Task: find the share of Te replaced by Sb at which the maximum gap near the Fermi level of Ga3Te2Se (sheet) reaches 0.82 eV, within 0.03 eV. Calculations use LDA in CP2K 2026.2. The crystal structures were relaxed beforehand with PBEsol. Runs are possible at 0, 8.33, 12.5 and 25 % only.

First run, at 0 %: 1.50 eV.

The first run used a setting at the end of the range. Its result was too high. Only settings on one side remain. The next run uses 12.5 %. It gives 1.33 eV.

The step was too small. Going further, to 25 %, gives 0.83 eV.

0.83 eV at 25 % is close enough to 0.82 eV. The search ends after three runs.